# Tuning the in-plane stress of AlIn7N8 (Pm) by biaxial strain in the (001) plane

This entry determines, by r2SCAN calculations in VASP 6.6.1, the biaxial strain in the (001) plane at which AlIn7N8 (Pm) attains an in-plane stress of -1.3 GPa within 0.3 GPa. The available settings are limited to -1, -0.5, +0.5 and +1 %. No other settings can be run.

At +0.5 % the result is 1.3 GPa. I next try -0.5 %, because the current value is too high and more stretching needs more tensile stress. The run gives -1.4 GPa. This result lies close enough to -1.3 GPa, and the search ends after two runs. The runs, interpolated, place the exact value -1.3 GPa near -0.463 %.